Which biaxial strain in the (001) plane gives In5As4P (Cm) the density we want

So for In5As4P (Cm), we're looking for the biaxial strain in the (001) plane where the density comes out at 5.503 g/cm³, within 0.010 g/cm³. The runs are AM05, done in SIESTA. Runs are possible at -4.5, -3, -1.5 and 0 %. That's the full list.

Start with 0 %. It comes out at 5.316 g/cm³. So far the value is too low. We know that stretching a crystal usually lowers its density. So the next setting is -3 %. It gives 5.500 g/cm³. That is close enough to 5.503 g/cm³. The search is done after two runs.